To find which of 13 crystals that contain gallium reached a formation energy of −0.5618 eV/atom, within 0.0500 eV/atom, candidates were calculated singly with LDA in SIESTA.

Earlier calculations had already given the mean nearest-neighbour distance of each candidate, as listed below.

| candidate | mean nearest-neighbour distance (Å) |
|---|---|
| YSc2Ga2N5 (R3m) | 2.1931 |
| GaInN2 (R-3m) | 2.1765 |
| Al2Ga4Se3S3 (Cm) | 2.3556 |
| GaAu3 (Cu3Au type) | 2.8583 |
| GaTlTeSe (P-6m2) | 2.6313 |
| Al2Ga2SbN3 (Cm) | 1.9760 |
| MnGaSe2Br (P2/m) | 2.5222 |
| GaInSb2 (P3m1) | 2.6838 |
| Ga2In4Sb3P3 (Cm) | 2.5169 |
| KMg2GaS4 (I-42m) | 2.4076 |
| Ga4Se3S3 (P2/m) | 2.4336 |
| Na3Sc3Ga2N6 (P-6) | 2.0078 |
| Al3Ga4As7 (C2) | 2.4457 |

The choice of candidates drew on a pattern seen earlier in crystals that contain gallium: where the mean nearest-neighbour distance was larger, the formation energy was mostly higher as well.

The search began with MnGaSe2Br, which gave −0.2887 eV/atom. With the result too high, the next pick was Al2Ga4Se3S3, whose mean nearest-neighbour distance was smaller at 2.3556 Å. It gave −0.7477 eV/atom. Joining the last two results with a straight line suggested a mean nearest-neighbour distance near 2.4231 Å. Ga4Se3S3, at 2.4336 Å, was the nearest remaining choice and gave −0.5876 eV/atom. With that result, the search had found its crystal after three runs.